**Adjusting share of Sc replaced by Y to set the lattice parameter a of ScN (rock salt)**

Target: a lattice parameter a of 4.4750 Å (tolerance 0.0200 Å) for ScN (rock salt), adjusted through the share of Sc replaced by Y. Method: PBEsol, VASP 6.6.1. The computed settings are restricted to 0, 25, 50, 75 and 100 %.

The search starts at 50 %, with a result of 4.6837 Å.

As the value is above the target and its dependence on the setting is not yet known, a further run was made at 0 %, yielding 4.4724 Å.

With this result inside the tolerance, the search is complete. It required two runs.

Exactly 4.4750 Å is expected at about 0.6 %, as interpolated between the runs.